# Screening of crystals that contain bismuth for a target shear modulus

Calculations with PBE in VASP are performed on one candidate at a time to find which of 10 crystals that contain bismuth has a shear modulus of 31.4 GPa, within 2.0 GPa.

Earlier calculations provide the formation energy for each candidate, as summarized below.

```
candidate    structure  formation energy (eV/atom)
Al4Bi2SbP         P3m1                       −0.07
LaGa2BiO6           R3                       −2.07
Cs3KAg2Bi2          Pm                       −0.33
Zr4Co4BiSb3      P-43m                       −0.68
LiBiTe2           R-3m                       −0.52
CaMg2Bi2         P-3m1                       −0.54
TaPb2BiO6          R-3                       −1.76
Li3Bi         P6_3/mmc                       −0.54
Bi2TeO2         I4/mmm                       −0.90
Ga3BiP2          I-4m2                       −0.17
```

Among crystals that contain bismuth, a higher formation energy has been found in earlier results to go mostly with a lower shear modulus, and the selection was guided accordingly.

Calculation of Zr4Co4BiSb3 as the first candidate yields 74.1 GPa. To lower the result, a crystal with a higher formation energy is selected: Al4Bi2SbP (−0.07 eV/atom). Its calculation yields 25.2 GPa. A straight line through the last two results places the target at a formation energy of about −0.15 eV/atom. Of the remaining candidates, Ga3BiP2 comes nearest (−0.17 eV/atom) and gives 31.4 GPa. This crystal meets the target within the tolerance and is thus the one being looked for.